The search runs over 8 crystals that contain hafnium. The target band gap is 4.4 eV, within 0.2 eV. One candidate at a time gets a PBEsol calculation in SIESTA 5.4.2. One point on the geometry. The structures come from an earlier relaxation with r2SCAN.

Each candidate comes with a known mean atomic mass. The table shows these values.

```
candidate  structure  mean atomic mass (u)
HfMoCN          P3m1                 75.11
HfWMo2N4        P3m1                 76.28
Sr3HfSnO7       I4mm                 56.00
ZrHf2CN2        I4mm                 81.37
Hf2O       CdI2 type                124.33
Hf3SnO8         Cmmm                 65.18
ZrHfO4          C2/m                 55.62
Sr2HfGeO6      Fm-3m                 52.24
```

For crystals that contain hafnium, a higher mean atomic mass mostly goes with a smaller band gap. That is what earlier results show. So it guides which candidate we pick.

Take ZrHf2CN2 first. It gives 0.0 eV. Too low. We move to Sr2HfGeO6, whose mean atomic mass is lower at 52.24 u. That gives 4.4 eV. This meets 4.4 eV within the tolerance. So the search has found its crystal.